Screening crystals of four elements for a target minimum direct gap

The question is which of 9 crystals of four elements has a minimum direct gap of 0.70 eV, within 0.07 eV. We calculate the minimum direct gap with rev-vdW-DF2 in Quantum ESPRESSO, one candidate at a time.

For each candidate, the volume per atom is known from previous calculations, as listed below.

| candidate | structure | volume per atom (Å³) |
|---|---|---|
| GeSnBi4Te8 | C2/m | 33.25 |
| Cd3Bi2S2Cl8 | C2/m | 26.39 |
| AlB3PN3 | Imm2 | 11.44 |
| HfPtSe2S2 | P3m1 | 21.86 |
| ScGe2BiTe5 | P3m1 | 29.69 |
| Cu2WSe2S2 | P2 | 22.73 |
| GeBi2Sb2Te7 | P3m1 | 32.60 |
| Ge2SbS2I3 | Cmcm | 28.16 |
| Sn3Bi6Te11Se | Cm | 33.59 |

Among crystals of four elements, a larger volume per atom has mostly gone together with a smaller minimum direct gap in earlier results. That trend helps decide which candidate to try next.

We started with GeBi2Sb2Te7, which gives 0.25 eV. The target lies higher, so we went to a crystal with a smaller volume per atom: Ge2SbS2I3, at 28.16 Å³, which gives 0.74 eV. This is within the tolerance, so this crystal is the one sought.